For W4TeSe4S3 (Cm), the share of W replaced by Nb is varied until the mean nearest-neighbour distance is within 0.0020 Å of 2.4928 Å. The runs use rev-vdW-DF2 in VASP 6.6.1. Results can be obtained for 0, 25, 50, 75 and 100 %, and for no setting in between or beyond.

Starting at 0 %, the result is 2.4866 Å.

Starting from an extreme setting gave a value that is too low. That leaves settings on one side only, and the next run, with 50 %, gives 2.4957 Å.

From a straight line through the two latest points, the target lies at about 34 %. At 25 %, the nearest setting, the result is 2.4917 Å.

With 2.4917 Å at 25 %, the target is reached. In total, three runs were needed.